### Selecting from crystals that contain lutetium by minimum direct gap

Which of 10 crystals that contain lutetium has a minimum direct gap of 3.579 eV, within 0.100 eV? The search answers this by calculating one candidate at a time with HSE06@PBE in GPAW 26.7.0. Before these calculations, all structures were relaxed with PBEsol.

The mean atomic mass is known for all candidates. The table lists it.

| candidate | structure | mean atomic mass (u) |
|---|---|---|
| LuTaO4 | P-4m2 | 70 |
| Lu2MgS4 | spinel | 72 |
| LaLuAl2O6 | P4/nbm | 46 |
| LuF3 | P-3c1 | 58 |
| LuGaO3 | Imm2 | 59 |
| CsLuCl4 | R-3m | 75 |
| LuAlO3 | I4/mcm | 50 |
| LuBi2IO4 | P4/mmm | 98 |
| KLuSn2O6 | P4/mmm | 55 |
| LuAgS2 | I4_1/amd | 87 |

Among crystals that contain lutetium, a higher mean atomic mass mostly goes with a smaller minimum direct gap. The search uses this to pick candidates. Candidate 1 is LuGaO3, with a minimum direct gap of 5.089 eV. The value is above the target. The next candidate should have a higher mean atomic mass. LuTaO4 has 70 u, and it gives 5.112 eV. The result for LuTaO4 moved away from the target, against the rule of thumb. So the mean atomic mass is not all that counts. The search goes on. As the result is too high, the search moves to a higher mean atomic mass and takes CsLuCl4 (75 u), which comes out at 6.532 eV. For CsLuCl4, the value went the wrong way. The mean atomic mass alone does not decide the outcome. The search continues. Since the value is too high, the next candidate is LuBi2IO4, whose mean atomic mass is higher (98 u). Result: 2.935 eV. The target is higher than this. A lower mean atomic mass is needed. LuAgS2, with 87 u, yields 3.615 eV. The target of 3.579 eV is reached within the tolerance. This crystal is the answer, found after five runs.